To see where the longitudinal speed of sound of CaF2 (fluorite) comes to 6.3 km/s within 0.1 km/s, I varied the share of Ca replaced by Sr and calculated each case with PET-OMAD-S in UPET. Of all the settings, only 0, 25, 50, 75 and 100 % are open to me for runs.

At 75 %, the first result was 5.5 km/s.
That is too low, and from one run I couldn't tell which way to go, so I tried 25 % next. It gave 6.2 km/s.
Close enough to the target, so I stopped here.